**Selection of a crystal by Debye temperature from crystals of space group P6_3/mmc**

The target was a Debye temperature of 386.19 K, within 20.00 K, among 11 crystals of space group P6_3/mmc. Each candidate was calculated separately with PET-OMAD-S in UPET 0.3.1. Values of the mean nearest-neighbour distance, taken from earlier calculations, were available for all candidates and are listed below.

```
candidate  mean nearest-neighbour distance (Å)
K3P                                       3.26
InAuO2                                    2.07
CaGa2P2                                   2.51
Sn2CS                                     2.53
Hf4AlN3                                   2.32
K3Bi                                      3.57
K3Sb                                      3.50
ZrBeSi                                    2.36
K3As                                      3.34
Cu                                        2.52
OsB2                                      1.97
```

Earlier results for crystals of space group P6_3/mmc had shown that those with a larger mean nearest-neighbour distance mostly had a lower Debye temperature. This guided the choice of candidates. The search started with Hf4AlN3, for which the result was 426.24 K. The result exceeded the target, and CaGa2P2, whose mean nearest-neighbour distance was 2.51 Å, was chosen for its larger mean nearest-neighbour distance. It gave 412.00 K. This was too high, so a crystal with a larger mean nearest-neighbour distance came next: Sn2CS, with 2.53 Å. It gave 351.93 K. A result that low called for a smaller mean nearest-neighbour distance. The next candidate, Cu, with a mean nearest-neighbour distance of 2.52 Å, gave 355.67 K. After four runs, the search was closed with no crystal found. The guiding rule and the earlier results placed the mean nearest-neighbour distance of the wanted crystal between 2.51 Å and 2.52 Å. No candidate left to try lay in this interval. The nearest value obtained was 412.00 K, for CaGa2P2.